Among 12 crystals of space group Pm that contain sulfur, one with a longitudinal speed of sound of 4.21 km/s, within 0.10 km/s, is sought. The longitudinal speed of sound is obtained with PET-MAD-S 1.6 in UPET 0.3.1, one candidate per run.

The mean nearest-neighbour distance of each candidate is known from earlier calculations and is listed below.

```
candidate,mean nearest-neighbour distance (Å)
Bi4Se3SI4,2.8670
Bi4SeS3I4,2.8216
Cd8Te3Se3S2,2.6448
Cd6TeSe3S2,2.6095
Cd3Sn2PbS6,2.7225
Mg4TeSeS2,2.5122
ZnHg3Se2S2,2.4839
Hg6TeSe3S2,2.6355
Cd4TeSeS2,2.5951
ZnCd3SeS3,2.4531
TiNb2MoS8,2.3905
Zn6TeSe3S2,2.4054
```

The candidates are crystals of space group Pm that contain sulfur. For such crystals of space group Pm that contain sulfur, earlier results link a larger mean nearest-neighbour distance with a lower longitudinal speed of sound in most cases. The choice relies on this link.

For the first candidate, TiNb2MoS8, the longitudinal speed of sound comes out as 6.15 km/s.

The value exceeds the target, so the search moves to a larger mean nearest-neighbour distance. Cd8Te3Se3S2, at 2.6448 Å, gives 3.42 km/s.

Joining the two most recent results by a straight line indicates a mean nearest-neighbour distance of about 2.5712 Å. Among those left, Cd4TeSeS2 (2.5951 Å) lies nearest and gives 3.63 km/s.

Fitting a straight line to the last two points gives a target mean nearest-neighbour distance near 2.4578 Å. ZnCd3SeS3, with 2.4531 Å, is the nearest candidate left and gives 4.17 km/s.

The value falls inside the tolerance. This is the crystal the search was for.